Finding the share of Al replaced by Ga that gives Al2PN (P3m1) a target density

We search for the share of Al replaced by Ga that sets the density of Al2PN (P3m1) to 4.94 g/cm³ within 0.10 g/cm³. Each run uses PBEsol in VASP. Calculations are available only at 0, 25, 50, 75 and 100 %.

We begin with 25 %, which gives 3.29 g/cm³. The result lies below the target. A second run at 0 % is needed to find the direction. It yields 2.75 g/cm³.

The step moved the value away from the target. A run at 75 %, on the opposite side, returns 4.38 g/cm³. The change moved toward the target but fell short. The next run goes further, to 100 %. This yields 4.94 g/cm³. This is within the tolerance, so no further run is needed.